With PBE in VASP, 14 crystals of space group R3m that contain sulfur are calculated one at a time until a volume per atom within 0.400 Å³ of 20.765 Å³ is found. Below is the known mean atomic mass of every candidate.

```
candidate    mean atomic mass (u)
MgPbS2                       73.9
AgSbS2                       73.4
CdSnSeS                      85.5
Mg5Se2S3                     37.6
Sn4Se7S                      88.3
NaZrS2                       44.6
Rb4MoSe3S                    78.5
BaCaSO                       56.4
Sn3Pb4Se2S5                 107.4
AgBS2                        45.7
Zn3PbS4                      66.4
Cd3Hg2SeS4                   94.6
Ti4SeS7                      41.2
Zn5Hg2Te6S                  109.0
```

For crystals of space group R3m that contain sulfur, previous results show that the volume per atom is mostly larger where the mean atomic mass is higher. The next candidate is chosen with this in mind.

Candidate 1: CdSnSeS. Result: 24.302 Å³. Too high. Moving to a lower mean atomic mass, the search takes Zn3PbS4, whose mean atomic mass is 66.4 u, and obtains 23.288 Å³. Since the value lies above the target, BaCaSO is chosen for its lower mean atomic mass of 56.4 u. Its result is 22.879 Å³. The result exceeds the target. The next candidate therefore has a lower mean atomic mass: AgBS2 (45.7 u), which gives 16.708 Å³. After four runs, the search was stopped. The selection rule, applied to the data collected, places the required mean atomic mass between 45.7 u and 56.4 u. No untried candidate lies within these bounds. Nearest result: BaCaSO, with 22.879 Å³.